For MgZn2O3 (P3m1), which biaxial strain in the (10-10) plane gives a volume per atom of 11.34 Å³ within 0.02 Å³? Calculations with rigid-ion Morse in LAMMPS answer this. We can run at -4.5, -3, -1.5 and 0 % and at no other setting.

Start at 0 %. Result: 11.77 Å³. The value so far is too high. Since stretching a crystal usually gives it more volume, the next setting is -1.5 %. It gives 11.63 Å³. The last two points, joined by a straight line, hit the target near -4.6 %. Next run: -4.5 %. Result: 11.34 Å³. That meets the target of 11.34 Å³ within the tolerance. No further runs are needed.

For reference, each run is listed below in sequence.

| strain (%) | volume per atom (Å³) |
|---|---|
| 0 | 11.77 |
| -1.5 | 11.63 |
| -4.5 | 11.34 |